Which of the crystals that contain gallium has the band gap we want

Among 14 crystals that contain gallium, I searched for one with a band gap of 0.6 eV, within 0.1 eV. The calculations used LDA (VWN) in FLEUR, one candidate per run. The geometries come from an earlier relaxation with PBE. That is not the method behind the values here. The mean atomic mass is already known for each candidate. Here it is:

```
candidate    structure  mean atomic mass (u)
GaAlAs2          P-4m2                    62
GaInO3        P6_3/mmc                    47
GaN           P6_3/mmc                    42
GaAlN2          Pmc2_1                    31
Hf6GaPb           Pm-3                   168
Hf4AlGa         P4/mcc                   135
Al3GaSb4         P-43m                    80
GaF3              R-3c                    32
GaBSbAs           P3m1                    69
Ga3AsN2          I-4m2                    52
AlGaNi2         P4/mmm                    54
Al3GaS6             R3                    34
GaAl3As4         P-43m                    56
GaP        zinc blende                    50
```

Among crystals that contain gallium, a higher mean atomic mass mostly goes with a smaller band gap. That is what earlier results show. It guided my choice here.

GaBSbAs came first. Its band gap is 0.0 eV. This falls short. GaP has a lower mean atomic mass, 50 u, so I tried it next. It gives 1.4 eV. The linear estimate from the last two results points to a mean atomic mass near 61 u. The closest remaining candidate is GaAlAs2, with 62 u. Its result is 0.6 eV. That matches the target of 0.6 eV. The search ends with this crystal, after three runs.